Target: a minimum direct gap of 8.393 eV (tolerance 0.007 eV) for Li2BeSiO4 (C222_1), adjusted through the biaxial strain in the (001) plane. Method: PBE0@PBE, GPAW. The calculations used crystal structures that had been relaxed with PBEsol. Within this data set, the setting takes the values -1.5, -1, -0.5 and 0 % only.

At 0 %, the first calculation yields 8.351 eV.

An end setting was used first and its value is too low. Only one side is left to search, and -0.5 % comes next, with 8.396 eV.

This meets the target within the tolerance, so the search terminates.

Interpolation between the runs places exactly 8.393 eV at about -0.467 %.